### Finding the strain along [0001] under uniaxial stress at which AlGaIn2Sn8P4 (P-6m2) has the uniaxial stress we want

Which strain along [0001] under uniaxial stress brings the uniaxial stress of AlGaIn2Sn8P4 (P-6m2) to -0.336 GPa? We accept anything within 0.060 GPa. To find out, we run PBEsol in the unnamed plane-wave code. There are runs at -1.5, -0.75, +0.75 and +1.5 %. Those are the only settings we can use.

Start with +0.75 %. The value comes out at 0.312 GPa. The value came out too high. What we know is that more stretching needs more tensile stress. So -1.5 % is the sensible next step. It gives -0.625 GPa. Draw a straight line through the last two runs. It hits the target at about -0.81 %. The nearest setting we can use is -0.75 %, and it gives -0.304 GPa. That is close enough to the target. The search took three runs.